This search aims to find which of 14 crystals that contain magnesium reaches a minimum direct gap of 3.1 eV, to within 0.1 eV. The calculations use PBEsol in GPAW, one crystal after another. Each candidate's formation energy has been calculated before, and those values are collected below.

| candidate | formation energy (eV/atom) |
|---|---|
| Mg5HgTe2Se3S (Cm) | -0.94 |
| Mg3ZnS4 (P-6m2) | -1.21 |
| Mg3Zn3Cd2O8 (Cm) | -1.77 |
| MgPb3Te2Se2 (P3m1) | -0.39 |
| BaMgF4 (R-3m) | -3.48 |
| MgPbSb4O12 (P-31m) | -1.63 |
| LuMgNO (P4/mmm) | -2.22 |
| Mg2PbS3 (P-3m1) | -1.14 |
| Mg2ZnSe2S (Cmc2_1) | -1.09 |
| CsMg4AsN2 (P4/mmm) | -0.43 |
| MgGe2SnO7 (C2) | -1.91 |
| Mg2VBO6 (R3) | -2.51 |
| Mg3ZnO4 (Cmmm) | -2.42 |
| MgAg2GeS4 (I-4) | -0.55 |

Earlier results for crystals that contain magnesium offer a useful guide: among them, a higher formation energy mostly goes with a smaller minimum direct gap. That pattern shapes the choice of which candidate to try.

First in line is Mg5HgTe2Se3S, with a calculated minimum direct gap of 1.4 eV. The result falls short, which calls for a crystal with a lower formation energy. The choice falls on MgGe2SnO7, at -1.91 eV/atom, and the calculation gives 2.6 eV. Joining the last two results with a straight line points to a formation energy of about -2.31 eV/atom. Among those still untried, LuMgNO (-2.22 eV/atom) is nearest, and its result is 0.8 eV. The result for LuMgNO does not follow the rule of thumb and ends up further from the target. Clearly the formation energy is not everything, and the search proceeds. Being too low, the result points towards a lower formation energy, so Mg2VBO6 is tried next. Its formation energy is -2.51 eV/atom, and it yields 3.0 eV. The search ends with Mg2VBO6, which gives 3.0 eV, close enough to 3.1 eV, after four runs in all.